**Selecting one of the films that contain aluminium by its minimum direct gap**

Among 14 films that contain aluminium, I looked for one with a minimum direct gap of 0.373 eV (within 0.060 eV), calculating candidates one by one with PBEsol in the unnamed code. From earlier calculations, the mean nearest-neighbour distance is already available for all candidates:

```
candidate              crystal structure                    film  mean nearest-neighbour distance (Å)
AlAgHg2S4(100)                     I-42m                   8.6 Å                               2.3142
Al2TeC(11-20)                        R3m                   9.1 Å                               2.0999
AlGaInAs3(110)                    C222_1                  11.0 Å                               2.5322
Mg2AlAgS4(100)                     I-42m                   8.5 Å                               2.2898
AlCuO2(10-10)                   P6_3/mmc                  12.3 Å                               1.8518
AlGaIn2As4(010)                       Cm                   6.2 Å                               2.4956
Al3GaIn2N6(10-10)                      –  9 Å, In at the surface                               1.9305
Al2GaInSbAs3(010)                     Cm                  10.4 Å                               2.4896
Al2GaP3(11-20)                      P3m1                   5.8 Å                               2.3389
AlInP2(110)                       Pmc2_1                  10.4 Å                               2.3770
Al2Ga3InSb6(10-10)                  P31m                  19.7 Å                               2.6548
AlGa2In3As3P3(010)                    Cm                   6.1 Å                               2.4287
Al2Ga2In2As3P3(10-10)                  –   7 Å, P at the surface                               2.3950
Ga3AlN4(010)                          Cm                   7.9 Å                               1.8748
```

Earlier results for films that contain aluminium show that those with a larger mean nearest-neighbour distance mostly have a smaller minimum direct gap, and this is used to guide the choice of candidates.

The calculation for AlCuO2(10-10), the first candidate, gives 2.032 eV.

The value is too high. Moving to a larger mean nearest-neighbour distance, the next candidate was AlGaInAs3(110), with 2.5322 Å, and it gave 0.392 eV.

The result agrees with 0.373 eV, which identifies this crystal as the one sought.